Matching a required ionisation energy within films that contain silicon

Of 12 films that contain silicon, which reaches an ionisation energy of 6.74 eV, within 0.10 eV? Calculations with PBEsol in Quantum ESPRESSO answer this, one candidate at a time. Values of the band gap, taken from earlier calculations, are listed for all candidates.

```
candidate        crystal structure                   film  band gap (eV)
Si15P2N18(0001)                  –  7 Å, P at the surface          1.475
Si5S2O8(001)                     –  9 Å, S at the surface          2.881
ZrSiC2(10-10)               P6_3mc                 14.2 Å          0.241
Al2Ga2SiO8(001)               C2/m                 14.9 Å          1.825
SiGeO4(100)                 Pmn2_1                  8.3 Å          1.176
SiSn3(11-20)                  P3m1        6.6 Å, H-capped          1.627
Si5Ge(11-20)                  P3m1        7.7 Å, H-capped          1.106
HfSiO4(110)                  F-43m                 11.6 Å          0.942
Si3Sn(010)                    Fmm2        4.8 Å, H-capped          0.960
Si3GeC2(100)                  Imm2                  6.2 Å          0.397
TiSiC2(11-20)                 P3m1                  9.7 Å          0.956
Si2Ge(11-20)                 P-3m1        5.8 Å, H-capped          1.373
```

The choice is guided by earlier results for films that contain silicon: a larger band gap usually comes with a higher ionisation energy. For ZrSiC2(10-10), the first candidate, the ionisation energy is 3.25 eV. The result lies below the target, so Si5S2O8(001) is tried next, as its band gap is larger (2.881 eV). It gives 7.06 eV. Too high. Next is a crystal with a smaller band gap: SiSn3(11-20), at 1.627 eV. It gives 4.99 eV. The value lies below the target, so Al2Ga2SiO8(001) is chosen for its larger band gap, 1.825 eV. It yields 6.68 eV. This is within the tolerance, and the search stops at this crystal after four runs.